**Screening of crystals that contain sulfur for a target minimum direct gap**

Using VASP and r2SCAN+rVV10, the minimum direct gap of 10 crystals that contain sulfur is calculated one candidate at a time until a value of 0.58 eV within 0.08 eV is found. The table below lists the known mean atomic mass of each candidate.

```
candidate	structure	mean atomic mass (u)
MoS3	Pnma	48
SiS2	Ibam	31
Mg2TeS	P-4m2	52
Cd3Bi2S2Cl8	C2/m	74
NaTlS2	R-3m	73
PtS2	CdI2 type	86
H2C4SN	P2_1/c	12
Zr2Sn2SeS7	P3m1	60
ZnPbS2	P3m1	84
Sb2TeSeS	R3m	96
```

The choice is guided by earlier results for crystals that contain sulfur, in which a higher mean atomic mass mostly came with a smaller minimum direct gap.

For Cd3Bi2S2Cl8, the first candidate, a minimum direct gap of 3.07 eV is obtained. A higher mean atomic mass is sought because the last value is too high. The candidate Sb2TeSeS (96 u) is taken and gives 0.55 eV. This is the crystal that was looked for. The search is concluded after two runs.